Selecting from crystals that contain cadmium by minimum direct gap

This search goes through 13 crystals that contain cadmium to find one whose minimum direct gap is 2.64 eV, within 0.10 eV. Candidates are run one at a time with LAK in VASP 6.6.1. We did not relax the structures with the same method: that step was done with r2SCAN.

The table below lists the mean atomic mass of each candidate, which is already known.

| candidate | structure | mean atomic mass (u) |
|---|---|---|
| HgCdTe2 | P3m1 | 142.1 |
| Sc2Al3InCd3O12 | Cm | 38.8 |
| Zn2CdHgS4 | Cm | 71.5 |
| CdWPb2O6 | Imm2 | 80.7 |
| MgCd2S3 | P6_3mc | 57.6 |
| Cd8Te7Se | Pmm2 | 117.0 |
| Mg2Cd2Te3Se | Cm | 91.9 |
| ZnCdO2 | P3m1 | 52.4 |
| Zn2Cd3HgSe6 | Cm | 95.2 |
| Mg2Cd3Te5 | R3m | 102.4 |
| Na2CdSiO4 | C222_1 | 31.3 |
| CdS | wurtzite | 72.2 |
| MgCd7Se8 | P3m1 | 90.2 |

To choose the next candidate, the workflow relies on earlier results for crystals that contain cadmium: in these, a higher mean atomic mass mostly comes with a smaller minimum direct gap.

1. Our first calculation, for CdS, gives a minimum direct gap of 1.96 eV.
2. The target lies above this result, so the search continues with ZnCdO2, which has a lower mean atomic mass of 52.4 u. It yields 0.39 eV.
3. The result for ZnCdO2 does not follow the rule of thumb and moves away from the target. We keep in mind that the mean atomic mass is not the only factor and go on. Since the value is too low, we pick Na2CdSiO4, whose mean atomic mass is lower at 31.3 u. The calculation gives 3.08 eV.
4. A linear estimate based on the last two results points to a mean atomic mass of about 34.8 u. The nearest candidate still available is Sc2Al3InCd3O12, with 38.8 u. It gives 2.57 eV.

That settles it after four runs: this crystal is the one we were looking for.